# Searching crystals of space group Pm-3m for a wanted effective hole mass

Of 15 crystals of space group Pm-3m, I want the one whose effective hole mass is 0.99 mₑ, within 0.06 mₑ. Calculations with PBEsol in GPAW are done for one candidate at a time. Earlier calculations provide the band gap for all candidates, listed here.

| candidate | band gap (eV) |
|---|---|
| Sr3PbF8 | 5.090 |
| K3BrO | 0.931 |
| Ba4TeSe3 | 1.649 |
| Ca4Se3O | 1.893 |
| Ca3CdO4 | 1.167 |
| Mg3BiH3 | 0.879 |
| Ba3GeS4 | 1.177 |
| Ca3AsN | 0.661 |
| Cd3PbF8 | 2.792 |
| Ca3BiCl3 | 1.674 |
| Mg4SeO3 | 3.124 |
| Ca3BiN | 0.345 |
| Ca3PCl3 | 1.681 |
| Ca4SeO3 | 2.640 |
| Na3LiH4 | 3.400 |

For crystals of space group Pm-3m, those whose band gap is larger have mostly had an effective hole mass that is larger as well, according to earlier results. That guides which candidate comes next.

1. The calculation for Ca4SeO3, the first candidate, gives 0.58 mₑ.
2. Below target. The next choice is Mg4SeO3, with a larger band gap of 3.124 eV, giving 0.62 mₑ.
3. That is too low, so the next candidate should have a larger band gap: Na3LiH4, with 3.400 eV. It gives 0.96 mₑ.

The search ends with Na3LiH4, which gives 0.96 mₑ, close enough to 0.99 mₑ, after three runs.